Search over pressure for In3Sb2P (I4/mmm). Target lattice parameter c: 17.658 Å within 0.010 Å. Each run is an r2SCAN calculation in VASP. Calculations can be done for 0, 1, 2 and 3 GPa and for no other settings.

The first run is at 0 GPa. It gives 17.756 Å. The result is too high. From physics, pressure usually shortens the lattice parameters. That points to 1 GPa as the next setting. 1 GPa gives 17.651 Å. This is within the tolerance. The search ends here.